At which strain along [010] under uniaxial stress does the volume per atom of GaIn5P6 (Pm) come to 23.640 Å³, within 0.030 Å³? Calculations with LDA in VASP answer this. The settings that can be run are -4.5, -3, -1.5 and 0 %, and nothing in between.

A first calculation at 0 % yields 23.901 Å³. So far the result is too high, and it is known that stretching a crystal usually gives it more volume. The search therefore continues with −3 % and obtains 23.567 Å³. Between −3 % and 0 % the target must be crossed, so we run at −1.5 % and obtain 23.736 Å³. Between the neighbouring settings −3 % and −1.5 %, the results bracket 23.640 Å³, yet both miss the tolerance. Of the two, −3 % comes closest with 23.567 Å³. Interpolating linearly, the target would be reached near −2.4 %.